## Lattice parameter c of Ca4CI4 (I4/mmm) as a function of pressure

At what pressure is the lattice parameter c of Ca4CI4 (I4/mmm) equal to 17.729 Å, within 0.030 Å? r2SCAN calculations in GPAW 26.7.0 give the answer. The search is limited to 0, 1.5, 3 and 4.5 GPa, as runs at other settings are not possible.

First run: 0 GPa, result 18.259 Å. 3 GPa comes next, because pressure usually shortens the lattice parameters and the value so far is too high. It gives 17.870 Å.

A straight line through the last two runs reaches the target at about 4.1 GPa. The nearest available setting is 4.5 GPa, which gives 17.715 Å. That result is close enough to 17.729 Å. The search stops after three runs.